Using PET-OMAD-S in UPET 0.3.1, we search for the pressure at which the lattice parameter c of BaHfO2F2 (R3m) equals 20.204 Å within 0.020 Å. The available settings are limited to 0, 1.5, 3 and 4.5 GPa.

Starting at 0 GPa gives 20.254 Å. The value so far is too high. Since pressure usually shortens the lattice parameters, the next run used 3 GPa, which gave 20.097 Å.

A straight line through the last two runs reaches the target at about 1.0 GPa. The nearest available setting, 1.5 GPa, gives 20.172 Å. The target of 20.204 Å lies between the results for 0 GPa and 1.5 GPa, which are neighbouring settings, but neither result is within tolerance. The closest is 1.5 GPa, with 20.172 Å. A straight line between the two results reaches the target at about 0.9 GPa.

All runs described above, in the order made:

| pressure (GPa) | c (Å) |
|---|---|
| 0 | 20.254 |
| 3 | 20.097 |
| 1.5 | 20.172 |